## Adjusting the biaxial strain in the (110) plane to obtain a target maximum atomic spin moment for VAu4 (I4/m)

To locate the biaxial strain in the (110) plane giving a maximum atomic spin moment of 1.83 μB (within 0.01 μB) for VAu4 (I4/m), a series of PBE calculations was run in VASP 6.6.1. The grid of settings comprised -2.4, -1.2, 0, +1.2 and +2.4 % only.

A first calculation was made at +1.2 % and gave 1.92 μB.

The result exceeded the target. With only one point available, the direction of change was unknown, and a further run at -1.2 % gave 1.85 μB.

The straight line through the previous two runs crossed the target at about -1.9 %. At -2.4 %, the setting nearest to this, the value was 1.83 μB.

With 1.83 μB at -2.4 %, the target was reached after three runs.

All runs described above are listed in the table below in the order in which they were performed.

```
strain (%)  max. spin moment of an atom (μB)
1.2                                     1.92
-1.2                                    1.85
-2.4                                    1.83
```